### Which of the crystals of space group I4/mmm has the wanted density

Which of 15 crystals of space group I4/mmm gives a density of 2.7 g/cm³? We accept results within 0.4 g/cm³. Calculations use PET-OMat-S in UPET 0.3.1, one candidate at a time.

For all candidates, the mean atomic mass is known in advance:

| candidate | mean atomic mass (u) |
|---|---|
| FePdPt2 | 138 |
| Fe2NiO3 | 36 |
| Cu3Ir | 96 |
| CaLaIn2 | 102 |
| Si2Sn | 58 |
| YZn4Al8 | 44 |
| K2CdCl4 | 47 |
| Li3BrCl2 | 29 |
| CrCd2O4 | 49 |
| Fe4Co | 56 |
| Mg2ZnAs2 | 53 |
| Nb2MoN3 | 54 |
| BaMn2P2 | 62 |
| CaNi2As2 | 61 |
| Ta4Al3Co8Ag | 87 |

In earlier results for crystals of space group I4/mmm, candidates whose mean atomic mass is higher mostly have a density that is higher. We rely on this when choosing.

For Fe2NiO3, the first candidate, we get 5.9 g/cm³. Since the value is too high, we look for a lower mean atomic mass. Li3BrCl2 has 29 u. It gives 2.6 g/cm³. This crystal matches the target within the tolerance. The search is done.